**Search over pressure for a chosen band gap of Ga3AsP2 (P3m1)**

Search over pressure for Ga3AsP2 (P3m1): the band gap should come to 1.853 eV within 0.010 eV. Calculations: HSE06@PBE, GPAW. Structures were relaxed beforehand with PBEsol. Runs are limited to 0, 2, 4, 6 and 8 GPa.

Run 1 at 0 GPa yields 2.040 eV. With the first run at one end of the range and its value too high, there is only one direction left to search. 4 GPa comes next and yields 1.922 eV. From a linear estimate, the target lies at about 6.3 GPa. Running the nearest setting, 6 GPa: 1.884 eV. On a straight line through the last two runs, the target falls at about 7.6 GPa. The run at 8 GPa, closest to that, gives 1.847 eV. This is within the tolerance, so the search ends.

Runs, in the order made:

```
pressure (GPa)  band gap (eV)
0                       2.040
4                       1.922
6                       1.884
8                       1.847
```